Identifying a crystal of suitable minimum direct gap among crystals that contain sulfur

Which of 11 crystals that contain sulfur has a minimum direct gap of 0.70 eV, within 0.10 eV? The minimum direct gap is calculated with LDA in FLEUR MaX-R8.1 for one candidate at a time. The structures were taken from an earlier relaxation with PBEsol. The table below lists each candidate together with its mean atomic mass, which is known beforehand.

| candidate | structure | mean atomic mass (u) |
|---|---|---|
| LiZnPS4 | I-4 | 33 |
| Pb3Te2S | P-3m1 | 151 |
| Cd4Pb2SeS5 | P3m1 | 92 |
| NaLaSO | P4/nmm | 52 |
| ZnCd2Te2S | I-4m2 | 96 |
| SrCuBiS3 | Cmcm | 76 |
| Rb2Ni3S4 | Fmmm | 53 |
| Rb2PtS2 | Immm | 86 |
| Mg2SeS | P-4m2 | 40 |
| Ga2Au2TeS3 | C2 | 95 |
| Na3SbS3 | R3c | 41 |

Within crystals that contain sulfur, earlier results link a higher mean atomic mass to a smaller value of minimum direct gap in most cases. The candidates are chosen accordingly. For Na3SbS3, the first candidate, the calculation gives 2.52 eV. To bring the value down, the next candidate is ZnCd2Te2S, with a higher mean atomic mass of 96 u. Its result is 0.45 eV. To raise the value, the next candidate is Rb2PtS2, with a lower mean atomic mass of 86 u. Its result is 1.79 eV. A linear estimate from the last two results puts the target near a mean atomic mass of 94 u. The nearest remaining candidate is Ga2Au2TeS3 (95 u), which yields 0.76 eV. This crystal fulfils the condition, which concludes the search.